Which of 11 crystals that contain nitrogen reaches an effective electron mass of 0.281 mₑ, within 0.010 mₑ, is settled by calculation. With PBEsol in GPAW, the candidates are treated one at a time. The geometry of each crystal comes from an earlier relaxation with PBE, which is a different method from the one used here.

For each candidate, the minimum direct gap is already known from previous calculations, and the table below gathers them.

| candidate | structure | minimum direct gap (eV) |
|---|---|---|
| Al5GaN6 | P31m | 3.57 |
| YInN2 | P4/nmm | 0.75 |
| Y3Sc2InN6 | P3m1 | 0.99 |
| YGaN2 | P3m1 | 1.01 |
| Y2GaN3 | P3m1 | 0.92 |
| SiGe2Sn3N8 | Pm | 0.82 |
| YScAl2N4 | Pmm2 | 0.88 |
| YAl4N5 | I4/m | 2.67 |
| ScInN2 | R-3m | 2.28 |
| ZnSiN2 | R3m | 0.61 |
| Si2N2O | Cmc2_1 | 4.85 |

Within crystals that contain nitrogen, earlier results show a larger minimum direct gap mostly paired with a larger effective electron mass, and this is what guides the choice here. First we calculate YScAl2N4, which gives 0.350 mₑ. Too high. Following the rule of thumb, we choose ZnSiN2, whose minimum direct gap of 0.61 eV is smaller, and find 0.204 mₑ. A straight line through the last two points meets the target at a minimum direct gap of about 0.75 eV. The nearest candidate left, YInN2 with 0.75 eV, gives 0.274 mₑ. The result meets the target of 0.281 mₑ within the tolerance, and this crystal is the one sought.